There are 10 films that contain barium to choose from, and the one wanted has an ionisation energy of 4.906 eV, to within 0.100 eV. Its ionisation energy is found by calculations with HSE06 in the unnamed plane-wave code, done for one candidate after another. The band gap of each candidate is already known from earlier calculations and is listed in the table below.

```
candidate,crystal structure,film,band gap (eV)
Ba2MgAs2(100),Cmc2_1,4.5 Å,1.5
Ba3Lu2O6(101),I4/mmm,8.4 Å,3.8
Ba2ZrO4(100),I4/mmm,8.3 Å,3.8
Ba2ZnAsN(010),P2_1/m,8.3 Å,1.3
Ba3MoO6(010),C2/m,6.0 Å,3.6
Ba2SrS3(010),Immm,9.3 Å,3.2
BaAgP(11-20),P6_3/mmc,8.9 Å,1.1
BaAgSeF(100),P4/nmm,4.3 Å,2.1
Ba2CuP2O8(001),C2/m,6.6 Å,3.7
BaMgF4(010),Cmc2_1,14.6 Å,8.5
```

For films that contain barium, previous calculations suggest that a larger band gap usually goes together with a higher ionisation energy. The search made use of this trend.

1. The search starts with Ba2MgAs2(100), which gives 2.793 eV.
2. The result lies below the target, so Ba3Lu2O6(101) is tried next, as its band gap is larger (3.8 eV). It gives 4.970 eV.

This result is close enough to the target of 4.906 eV, so the search ends with this crystal after two runs.